Formation energy across crystals of four elements: finding a match to the target

The question is which of 15 crystals of four elements has a formation energy of −0.51 eV/atom, within 0.10 eV/atom. The formation energy is calculated for one candidate at a time with PBE in Quantum ESPRESSO 7.5. Here are the values of volume per atom for the candidates, all from earlier calculations:

| candidate | structure | volume per atom (Å³) |
|---|---|---|
| CsSrAl7Ge | P4mm | 23.6 |
| HfSi2SnO8 | Pmmm | 10.5 |
| Al6Co3Ni2Ag | P-3m1 | 12.6 |
| Cd3BrCl3F2 | Fmm2 | 29.0 |
| Al3Ga3WO12 | R3 | 9.8 |
| LaScAl2O6 | P3m1 | 11.5 |
| HgGeBiAs | R3m | 31.7 |
| Cu2GeP2Cl2 | Fmm2 | 21.2 |
| Al3Ga2AsP4 | R3m | 21.4 |
| AlIn2SbAs2 | Imm2 | 29.6 |
| Sr2TiRuO6 | P4/mmm | 12.3 |
| LaLuGa2O6 | P4/mmm | 11.5 |
| SiGe2SnO8 | P2 | 9.8 |
| Hf2GeSnO8 | Immm | 12.0 |
| FeNiPtW | P4mm | 13.7 |

For crystals of four elements, earlier results show that the formation energy is mostly higher where the volume per atom is larger, so the search follows that trend. Al3Ga3WO12 was calculated first and gives a formation energy of −2.22 eV/atom. The result is too low, so a crystal whose volume per atom is larger comes next. That is Al3Ga2AsP4 (21.4 Å³), which gives −0.53 eV/atom. This is the crystal we were looking for, so the search stops here.